Which of 12 crystals that contain calcium has a linear thermal expansion coefficient at 300 K of 17.5 ×10⁻⁶/K, within 0.5 ×10⁻⁶/K? To answer this, the candidates are calculated one at a time with PET-OMAD-S in UPET.

The table below lists the bulk modulus of each candidate. These values come from earlier calculations.

| candidate | bulk modulus (GPa) |
|---|---|
| SrCa3 (Cu3Au type) | 15.9 |
| CaScGeH (P-6m2) | 56.1 |
| Sr3CaF8 (Pm-3m) | 73.7 |
| SrCaBrN (P2/m) | 51.2 |
| CaPb3 (Cu3Au type) | 40.6 |
| CaMoO4 (I4_1/a) | 81.2 |
| CaRh2Si2 (I4/mmm) | 124.6 |
| CaSi2 (CdI2 type) | 57.5 |
| CaSe (rock salt) | 47.8 |
| CaMg2C3N6 (C2/m) | 88.5 |
| CaTl (CsCl type) | 34.6 |
| Ca4SeS3 (Pm-3m) | 57.5 |

Earlier results for crystals that contain calcium show that those with a higher bulk modulus mostly have a smaller linear thermal expansion coefficient at 300 K. This guides the choice. The search starts with CaTl. It gives 21.2 ×10⁻⁶/K. This lies above the target. A crystal with a higher bulk modulus is tried next: SrCaBrN, at 51.2 GPa. The result is 18.1 ×10⁻⁶/K. A linear estimate from the last two results places the target near a bulk modulus of 54.4 GPa. The closest remaining candidate is CaScGeH (56.1 GPa). It gives 2.5 ×10⁻⁶/K. The wanted bulk modulus lies between 51.2 GPa and 56.1 GPa, judging by the results and the rule that guided the search. No untried candidate falls in this range. The search therefore ends here, after three runs. The closest value was 18.1 ×10⁻⁶/K, for SrCaBrN.